Using PBEsol in ABINIT 10.8.3, we calculate the band gap of 11 crystals that contain scandium one after the other until one reaches 0.93 eV within 0.10 eV. For each candidate, the formation energy is already known from previous calculations. The table collects these values.

| candidate | structure | formation energy (eV/atom) |
|---|---|---|
| Sc2TiSiO7 | Cm | -3.31 |
| ScAl2GaN4 | R3m | -1.22 |
| LaYSc2O6 | R3 | -3.46 |
| Sc3AlGa4P8 | Fmm2 | -0.57 |
| ScInN2 | R-3m | -0.95 |
| ScGaIn2O6 | R3 | -2.16 |
| YSc2In2N5 | Imm2 | -1.11 |
| Sc2Ge | P6_3/mmc | -0.68 |
| ScAlGa4In2O12 | P1 | -2.19 |
| ScAlN2 | P-6m2 | -1.56 |
| Sc2BiClO4 | P4/mmm | -2.53 |

The choice of the next candidate follows a trend seen in earlier results for crystals that contain scandium: a higher formation energy mostly comes with a smaller band gap. A first calculation, for ScAlGa4In2O12, returns 2.38 eV. This result is too high, so we turn to a crystal with a higher formation energy: YSc2In2N5, whose formation energy is -1.11 eV/atom. It gives 0.95 eV. This is the crystal the search looks for, and the search ends after two runs.